### Al2SbP (R3m): minimum direct gap as a function of thickness of a film with (11-20) faces

For Al2SbP (R3m), the thickness of a film with (11-20) faces was sought at which the minimum direct gap equalled 2.14 eV to within 0.06 eV. The minimum direct gap was calculated with PBE0@PBE using GPAW. Structural relaxation had been carried out separately, with r2SCAN, prior to these calculations. Runs were possible only at the following settings: 4.1, 8.3, 12.4 and 16.6 Å.

Starting at 8.3 Å, the calculation gave a value of 2.56 eV. The value was above the target. To establish the direction of change, a second run was made at 4.1 Å, and it gave 3.30 eV. The last step had gone in the wrong direction, so the next run was made on the other side, at 12.4 Å. It gave 2.34 eV. Although the previous step moved towards the target, it fell short, and a run at 16.6 Å followed. The result was 2.18 eV. The value was within the tolerance, so the search concluded after four runs.